Target lattice parameter b for ZnSiN2 (Pna2_1): search over share of Zn replaced by Mg

For ZnSiN2 (Pna2_1), the share of Zn replaced by Mg giving a lattice parameter b of 6.26 Å within 0.01 Å is located by calculations with PET-MAD-S 1.6 in UPET 0.3.1. Calculations are available only at the following settings: 0, 25, 50, 75 and 100 %.

A first calculation at 75 % gives 6.40 Å. The result exceeds the target. To establish the direction, a second run is made at 25 %. It gives 6.30 Å.

Linear estimation from the last two runs places the target near 5 %. The closest available setting, 0 %, gives 6.26 Å. The result agrees with the target of 6.26 Å within the tolerance, so no further runs were made.